## BaSrTiNbO6 (P4mm): setting the density by biaxial strain in the (001) plane

Using SevenNet with SevenNet-0, runs for BaSrTiNbO6 (P4mm) at different values of biaxial strain in the (001) plane are made until the density comes within 0.02 g/cm³ of 5.84 g/cm³. Only -2.4, -1.2, 0, +1.2 and +2.4 % are available as settings for the runs.

The search starts at 0 %, which gives 5.72 g/cm³. Result too low at this point. It is known that stretching a crystal usually lowers its density. Following that, -1.2 % was tried and gave 5.81 g/cm³. Not far enough yet. Continuing to -2.4 % yields 5.89 g/cm³. Neither -2.4 % nor -1.2 % comes within tolerance of the target, although the two neighbours bracket 5.84 g/cm³. Of the two, -1.2 % is closer, at 5.81 g/cm³. By linear interpolation the target would sit at about -1.7 %.